**Looking through crystals that contain zinc for the right effective electron mass**

Here the task was to find, among 10 crystals that contain zinc, a crystal with an effective electron mass of 0.090 mₑ (tolerance 0.020 mₑ). We worked through them one by one with LDA calculations in VASP.

Earlier calculations had already given us the band gap of all the candidates. They are listed here.

```
candidate       structure  band gap (eV)
Mg2ZnSeS2              Cm          2.380
Zn5CdTe3Se3            Cm          0.601
K2Zn3TeN2          P6/mmm          0.782
Zn8Cd2Te3Se4S3         Pm          0.544
Zn2Al3GaO8             Cm          2.469
ZnIn2SiO6            I4/m          0.861
Mg6ZnCdO8            Cmmm          1.956
Ta2Zn4O9            P-3c1          2.896
Mg4ZnO5              Immm          3.486
TiZnN2              I-42d          1.564
```

The choice was guided by earlier results for crystals that contain zinc, where those with a larger band gap mostly also had a larger effective electron mass.

1. We picked Zn2Al3GaO8 to start with, and it came out at 0.321 mₑ.
2. It was too high, so we went for a crystal with a smaller band gap. That was ZnIn2SiO6, at 0.861 eV, and it came out at 0.305 mₑ.
3. Since the result was above the target, we moved to a smaller band gap and took Zn8Cd2Te3Se4S3 (0.544 eV), which gave 0.095 mₑ.

That matched 0.090 mₑ, which made this the crystal we had been after.